### Searching crystals that contain titanium for a target formation energy

Which of 10 crystals that contain titanium has a formation energy of -0.517 eV/atom, within 0.100 eV/atom? Candidates are calculated one at a time with r2SCAN using GPAW. The following values of the mean nearest-neighbour distance were calculated earlier. There is one per candidate.

| candidate | mean nearest-neighbour distance (Å) |
|---|---|
| HfTi3Si8 (Amm2) | 2.5028 |
| Ti3Ta2NbC6 (P2/m) | 2.1743 |
| TiC (zinc blende) | 2.0437 |
| HfTi2NbO8 (Pmmm) | 1.9926 |
| Ti2TaN3 (R32) | 2.1679 |
| Ti4Si3Ge (P2/m) | 2.6148 |
| BaTiO3 (R3m) | 2.0587 |
| TiWSi2 (Pmc2_1) | 2.4822 |
| ZrTi3O8 (Immm) | 1.9663 |
| TiNb3Al12 (Im-3m) | 2.7942 |

The choice of candidate relies on earlier results for crystals that contain titanium. In those results, the formation energy is mostly higher where the mean nearest-neighbour distance is larger.

First, HfTi2NbO8 is calculated. It gives -3.237 eV/atom. This lies below the target. Next is Ti4Si3Ge, whose mean nearest-neighbour distance is larger, at 2.6148 Å. Its result is -0.511 eV/atom. This crystal is the one that was searched for.